# Finding the biaxial strain in the (001) plane at which Ta6CN2 (C2/m) reaches a chosen volume per atom

This part asks at which biaxial strain in the (001) plane the volume per atom of Ta6CN2 (C2/m) comes to 13.693 Å³, with a tolerance of 0.020 Å³. To answer this, calculations were run with PET-OMat-S in UPET. Calculations can only be carried out at the following settings: -2.4, -1.2, 0, +1.2 and +2.4 %.

At 0 %, the first calculation gives 13.655 Å³. At this stage the value is too low. Since stretching a crystal usually gives it more volume, the search moved to +2.4 %, and the calculation there gave 13.850 Å³. With the target between the results for 0 % and +2.4 %, the setting +1.2 % is tried next. It gives 13.761 Å³. The target of 13.693 Å³ lies between the results for 0 % and +1.2 %, which are neighbouring settings, but neither result is within the tolerance. The closest is 0 %, with 13.655 Å³. A straight line between the two results reaches the target at about +0.4 %.